# Finding the strain along [100] under uniaxial stress that gives Al3GaIn2N6 (Cm) a chosen band gap

Suppose we need the band gap of Al3GaIn2N6 (Cm) to be 1.57 eV, to within 0.01 eV. At which strain along [100] under uniaxial stress does that happen? Calculations with PBEsol in Quantum ESPRESSO can tell us. Before you choose, check which settings are available. The calculations exist only for -2.4, -1.2, 0, +1.2 and +2.4 %.

To begin, a run at 0 % yields 1.50 eV. This value is below the target, and one point alone does not show the direction to move. A second run at -2.4 % gives 1.59 eV.

Now the target is bracketed by the runs at -2.4 % and 0 %. We choose -1.2 %, which lies in between, and get 1.56 eV. This result is close enough to the target of 1.57 eV, and the search stops here after three runs. If we interpolate between the runs, the setting for exactly 1.57 eV comes out at about -1.60 %.